### Screening point defects in crystals that contain indium for a target maximum gap near the Fermi level

One of 15 point defects in crystals that contain indium is wanted with a maximum gap near the Fermi level of 0.484 eV, within 0.050 eV. Candidates are calculated one at a time with r2SCAN, using the unnamed code. Previous calculations supply the starting point here, namely the distance to the site's neighbours of each candidate:

| candidate | crystal structure | defect | mean distance to neighbours (Å) |
|---|---|---|---|
| In5As2P3 | Cm | 16.7% Si | 2.567 |
| In2Ge2O7 | Fd-3m | B-doped, cell of 44 atoms | 2.115 |
| Sc4InN5 | C2/m | C-doped, cell of 30 atoms | 2.286 |
| In4SeS5 | C2 | Ge-doped, cell of 40 atoms | 2.590 |
| Al2InSb3 | Cm | Sn-doped, cell of 24 atoms | 2.890 |
| Ga3InN4 | P6_3mc | Zn-doped, cell of 32 atoms | 2.016 |
| Sc2InN3 | P-3m1 | Sn-doped, cell of 48 atoms | 2.240 |
| Ga2InP3 | I-4m2 | Sn-doped, cell of 30 atoms | 2.538 |
| Ga5InN6 | P3m1 | O-doped, cell of 36 atoms | 2.047 |
| ZnInAsTe | R3m | Bi-doped, cell of 28 atoms | 2.713 |
| AlIn5As2P4 | Cm | Sn-doped, cell of 36 atoms | 2.624 |
| Mg2InSbN4 | Pmn2_1 | As-doped, cell of 32 atoms | 1.822 |
| GaInO3 | P6_3/mmc | Se-doped, cell of 30 atoms | 2.456 |
| InCuSe2 | I-42d | 10% As | 2.635 |
| InP | zinc blende | Ge-doped, cell of 54 atoms | 2.432 |

Among point defects in crystals that contain indium, the distance to the site's neighbours and the maximum gap near the Fermi level tend to move in opposite directions in earlier results, so a larger distance to the site's neighbours points to a smaller maximum gap near the Fermi level. This helps decide where to look.

The calculation begins with InCuSe2 with 10% As and returns 0.402 eV.

The result falls short, which calls for a crystal with a smaller distance to the site's neighbours. The choice falls on Ge-doped In4SeS5, at 2.590 Å, and the calculation gives 0.468 eV.

This result is close enough to the target of 0.484 eV, which makes this crystal the one sought.